**Finding a crystal with a target mean nearest-neighbour distance among crystals of space group P-6m2**

Among 12 crystals of space group P-6m2, the goal is a mean nearest-neighbour distance of 2.10 Å, within 0.04 Å. Candidates are calculated individually with rev-vdW-DF2 using Quantum ESPRESSO. Each candidate's mean atomic mass is known beforehand and shown below.

| candidate | mean atomic mass (u) |
|---|---|
| NbPI | 83.6 |
| GeSiC2 | 31.2 |
| TiMo3Te8 | 113.0 |
| GaN | 41.9 |
| CaZnGeBi2 | 119.2 |
| ReWTe4 | 146.7 |
| GaB5As3N3 | 32.5 |
| MoSnTe2S2 | 89.0 |
| ZnSnS2 | 62.1 |
| CdSiO2 | 43.1 |
| HfWS4 | 81.8 |
| Cu2PBr | 59.5 |

Earlier results for crystals of space group P-6m2 suggest that a higher mean atomic mass usually goes with a larger mean nearest-neighbour distance, and we use that to guide the choice.

1. I started with MoSnTe2S2, whose mean nearest-neighbour distance comes out as 2.69 Å.
2. Too high, so the next choice is GaB5As3N3, whose mean atomic mass is lower at 32.5 u. The result is 1.82 Å.
3. A linear estimate based on the last two results points to a mean atomic mass of around 50.7 u. I took CdSiO2, whose mean atomic mass of 43.1 u is closest, and got 1.88 Å.
4. Drawing a straight line through the last two points, the target corresponds to a mean atomic mass near 82.0 u. The nearest remaining crystal is HfWS4 (81.8 u), which gives 2.49 Å.
5. From a straight line through the two most recent results, the target should sit at a mean atomic mass of about 57.1 u. The best match left is Cu2PBr at 59.5 u, giving 2.31 Å.

So the search stops here without a hit. From what we have computed and the rule we followed, the mean atomic mass of the wanted crystal should lie between 43.1 u and 59.5 u. None of the remaining untried candidates lies there, and the nearest value we found was 2.31 Å, for Cu2PBr.